## Dependence of the density of Co2NiCu2 (Imm2) on the biaxial strain in the (010) plane

This section determines the biaxial strain in the (010) plane that brings the density of Co2NiCu2 (Imm2) to 8.893 g/cm³, to within 0.006 g/cm³, using EAM as implemented in LAMMPS. Calculations are available only at the settings -0.5, 0, +0.5 and +1 %.

The initial run is made at 0 % and gives 8.906 g/cm³.

It is established that stretching a crystal usually lowers its density. Since the value so far is too high, the search moved to +0.5 %, where the calculation gave 8.875 g/cm³. No setting satisfies the tolerance in this case. The results for 0 % and +0.5 %, which are neighbours among the available settings, bracket the target of 8.893 g/cm³ without either coming close enough. The best of them is 0 %, with 8.906 g/cm³. On a straight line between the two results, the target corresponds to about +0.21 %.